This workflow searches for the biaxial strain in the (001) plane that brings the volume per atom of AlGa5Sb6 (C222) to 28.98 Å³ (tolerance 0.08 Å³). Each run is a PBE calculation in VASP 6.6.1. No intermediate settings are available, as runs are limited to -4.5, -3, -1.5 and 0 %.

Starting at 0 % gives a value of 30.07 Å³.
Because stretching a crystal usually gives it more volume and the current value is too high, the workflow selects -3 % as the next setting. It returns 29.00 Å³.
The result is close enough to 28.98 Å³, and the search stops here after two runs.